Which of the crystals that contain gallium has the wanted band gap?

Among 10 crystals that contain gallium, I look for one with a band gap of 1.846 eV, allowing 0.070 eV either way. Each candidate is calculated separately with LDA in CP2K 2026.2.

Earlier calculations give the mean nearest-neighbour distance of each candidate, listed in the table below.

```
candidate,structure,mean nearest-neighbour distance (Å)
Ga2GeSb2Te7,P3m1,2.880
AlGaInBiSb4,I-4,2.718
GaCI,P-3m1,2.161
Ga4TeSeS2,P3m1,2.411
GaB3As4,P-43m,2.131
AlGa2BAs4,R3m,2.287
Ga3InO6,Cm,1.881
GaCuS2,I-42d,2.256
YGa5N6,P3m1,1.961
GaIn3Sb2AsP,Pm,2.539
```

I choose the next candidate using a trend from earlier results: in crystals that contain gallium, a larger mean nearest-neighbour distance mostly comes with a smaller band gap. For GaCI, the first crystal I calculate, the result is 0.000 eV. The value falls short of the target, so I move to Ga3InO6, whose mean nearest-neighbour distance of 1.881 Å is smaller. The calculation gives 1.841 eV. With this crystal I have found the one with 1.846 eV, after two runs in all.